We want to find the biaxial strain in the (001) plane at which RuSb2 (Pnnm) has a maximum zone-centre phonon frequency without LO shift of 245.9 cm⁻¹, to within 2.0 cm⁻¹, using PBE calculations in VASP. Calculations are available only at the following settings: -2.4, -1.2, 0, +1.2 and +2.4 %.

At +2.4 %, the first run gives 210.9 cm⁻¹.

The opening run was placed at the edge of the range of settings. Its result fell short of the target, which leaves only the settings on one side to explore. Moving to +1.2 % gives 222.5 cm⁻¹.

Drawing a straight line through the two most recent results, the target lies at roughly -1.2 %. At the nearest setting, -1.2 %, the result is 246.8 cm⁻¹.

Since this agrees with 245.9 cm⁻¹ within the tolerance, the search is complete after three runs.